# Looking for the right density of states near the Fermi level among crystals that contain iridium

Which of 12 crystals that contain iridium has a density of states near the Fermi level of 1.00 states/eV per atom, within 0.03 states/eV per atom? To find out, we calculate the density of states near the Fermi level with PBEsol in FLEUR, one candidate at a time. Here is the known mean atomic mass for each candidate:

```
candidate	structure	mean atomic mass (u)
CoPtIr2Si4	Pm	93.8
PtRhIr2	P4mm	170.6
Mn2Ni3Ir3	P4mm	107.8
Al4CoNiIr2	P4/mmm	76.2
Li3Hf2Ir3B	R3m	107.3
TiIrSi2	Pmmm	74.1
SrIr2	cubic Laves	157.4
Sc4Ga2PtIr	R-3m	88.3
Al3Cu2Ir	P4/mmm	66.7
ZrTiIr4	F-43m	151.3
CoIrRu2	P-6m2	113.3
CrFeIr4Ge2	R-3m	127.7
```

For crystals that contain iridium, earlier results show that mean atomic mass and density of states near the Fermi level tend to rise together: a higher mean atomic mass mostly means a higher density of states near the Fermi level. We use this to pick the next candidate. We start with CoPtIr2Si4, which comes out at 0.27 states/eV per atom. Since the value falls short, we look for a higher mean atomic mass and choose PtRhIr2, with 170.6 u. Its result is 1.05 states/eV per atom. The linear estimate from the last two results is a mean atomic mass of about 165.7 u. That makes SrIr2, with 157.4 u, the nearest remaining match, and it gives 1.01 states/eV per atom. This is the crystal we were looking for.